### Which pressure brings the change in volume per atom of Sn3Se4S2 (R3) to a set value?

At which pressure does the change in volume per atom of Sn3Se4S2 (R3) reach −1.71 %, within 0.20 %? You answer this with PBE+D3(BJ) calculations in Quantum ESPRESSO 7.5. Only the settings 0.5, 1, 1.5 and 2 GPa are available for runs.

You start at 1 GPa and obtain −2.93 %. This lies too low. To learn which way the value moves, a second run at 0.5 GPa follows, giving −1.58 %. The value is within the tolerance, and the search ends after two runs. The interpolated setting for exactly −1.71 % is about 0.548 GPa.